The aim is to find, by calculation with PBE in CP2K, the strain along [100] under uniaxial stress for which the minimum direct gap of KNbO3 (P4mm) equals 2.342 eV within 0.008 eV. Calculations are available at 0, +0.8, +1.6 and +2.4 % and at no other settings.

A first calculation is made at +2.4 % and returns 2.228 eV. Too low a value from the first run, made at the end of the available range, leaves only one direction open. The next run therefore uses +0.8 % and gives 2.336 eV. That is close enough to the target of 2.342 eV, so no further run is needed.